## Screening crystals that contain bismuth by band gap

We ask which of 13 crystals that contain bismuth has a band gap of 1.92 eV, within 0.09 eV. We compute the band gap for one candidate at a time with PW91 in SIESTA 5.4.2. We used structures relaxed previously with PBEsol.

For guidance, the known mean atomic mass of each candidate appears below.

\begin{tabular}{lrr}
\hline
candidate & structure & mean atomic mass (u) \\
\hline
BiF3 & Pnma & 66 \\
AlBiO3 & P4mm & 57 \\
BiFeO3 & P4mm & 63 \\
Ga4BiAs3 & Pmm2 & 89 \\
LaScAlBiO6 & I-4 & 52 \\
KBiO2 & R-3m & 70 \\
LaSc2Al2Bi3O12 & P-4 & 55 \\
Mn2Cu2BiAs & P4mm & 87 \\
Li2LuBiS4 & C2/m & 66 \\
Li2NbBiO6 & R-3 & 41 \\
ScAlBi2O6 & I4/m & 59 \\
Y5Ni2Bi & I4/mcm & 96 \\
BiFeO3 & R3c & 63 \\
\hline
\end{tabular}

Earlier results for crystals that contain bismuth show that a higher mean atomic mass mostly goes with a smaller band gap. This trend guides the choice of candidates.

The search begins with KBiO2. Its band gap is 0.94 eV. The result undershoots. A lower mean atomic mass should help, so we take ScAlBi2O6 (59 u). It returns 1.19 eV. Since the value is below the target, we try LaScAlBiO6, with a lower mean atomic mass of 52 u. This gives 2.36 eV. We draw a straight line through the last two results. It places the target near a mean atomic mass of 55 u. The nearest remaining candidate, LaSc2Al2Bi3O12 at 55 u, gives 1.92 eV. The search is complete after four runs, as this crystal meets the target within the tolerance.